## Screening of crystals of three elements for effective hole mass

The task is to identify which of 11 crystals of three elements has an effective hole mass of 0.23 mₑ, within 0.02 mₑ. The effective hole mass is calculated for one candidate at a time with PW91 in Quantum ESPRESSO.

For each candidate, the band gap is already known from previous calculations and is listed below.

| candidate | band gap (eV) |
|---|---|
| Al2SbP (P-4m2) | 0.6 |
| MgSiAs2 (I-42d) | 1.3 |
| Zn3SeS2 (P3m1) | 1.4 |
| InBN2 (P3m1) | 0.8 |
| LuNbO4 (P-4m2) | 1.8 |
| ScAlN2 (R-3m) | 0.8 |
| VCu3Se4 (P-43m) | 0.8 |
| NbCu3Se4 (P-43m) | 1.4 |
| BaLiBi (P-6m2) | 0.4 |
| MgSnAs2 (I-42d) | 0.4 |
| Ga2AsP (P-4m2) | 0.8 |

For crystals of three elements, earlier results indicate that the effective hole mass is mostly larger where the band gap is larger. This trend is used to select the next candidate. The search begins with MgSnAs2. Its effective hole mass is calculated as 0.10 mₑ. The result lies below the target, so InBN2 is taken next because of its larger band gap of 0.8 eV. It gives 0.36 mₑ. From a straight line through the previous two results, the target should lie at a band gap of about 0.6 eV. The nearest remaining crystal, Al2SbP at 0.6 eV, gives 0.23 mₑ. This crystal meets the target of 0.23 mₑ within the tolerance and is the one sought.